Target: work function of ZrHf2SnSe8 (single layer) equal to 5.73 eV within 0.01 eV, varying biaxial strain in its plane. Method PBEsol, code Quantum ESPRESSO 7.5. There are no runs outside -1, -0.5, 0, +0.5 and +1 %, so intermediate settings cannot be checked.

A first run at 0 % yields 5.68 eV. That is too low, and one run does not show which direction helps, so I ran +1 % as well: 5.78 eV. A straight line through the last two runs hits the target at about +0.50 %. The nearest available setting is +0.5 %, which gives 5.73 eV. That is within the tolerance of the target, so the search stops here after three runs.